We want to find the biaxial strain in the (0001) plane at which CsNaF2 (R-3m) has a minimum optical phonon frequency of 65.4 cm⁻¹, give or take 0.4 cm⁻¹. To do so, we run calculations with PBE in VASP. The calculations can only be carried out at a fixed set of settings, namely 0, +0.5, +1 and +1.5 %.

The first run, at 0 %, gives 70.5 cm⁻¹. The first run already used a setting at one end of the available range, and its result came out too high. That leaves only settings on one side to try, so the next run uses +0.5 %. It gives 68.1 cm⁻¹. Drawing a straight line through the two most recent results points to about +1.06 %. We take the closest setting, +1 %, and get 65.6 cm⁻¹. This is close enough to the target of 65.4 cm⁻¹, so the search stops after three runs.